## Band gap among crystals that contain rubidium

Out of 10 crystals that contain rubidium, which one has a band gap of 2.459 eV (within 0.200 eV)? To find out, we calculated the band gap for the candidates one after the other, using LDA in CP2K. Before these calculations, the crystal structures had been relaxed with PBE. We already have the mean atomic mass for all candidates. It is given in the following table.

```
candidate,mean atomic mass (u)
CsRbFe4As4 (Cmmm),74.14
RbKMnF4 (I4mm),36.50
RbAlO2 (Fd-3m),36.11
RbFeNiAs2 (I-4m2),69.97
RbAlSiO4 (P6_3),29.22
CsRbGeF6 (F-43m),45.00
Rb2CrAgF6 (Fm-3m),44.48
RbNa3F4 (Cmmm),28.80
RbInSiO4 (P6_3),41.77
RbGaSiO4 (P6_3),35.32
```

Earlier results for crystals that contain rubidium show that those with a higher mean atomic mass mostly have a smaller band gap. We used this to guide which candidate to try.

The first candidate is RbAlO2, and its band gap comes out as 3.001 eV.

This is higher than we want, so we went to RbInSiO4, whose mean atomic mass of 41.77 u is higher. We get 2.582 eV.

This crystal fits the target of 2.459 eV, and the search ends after two runs.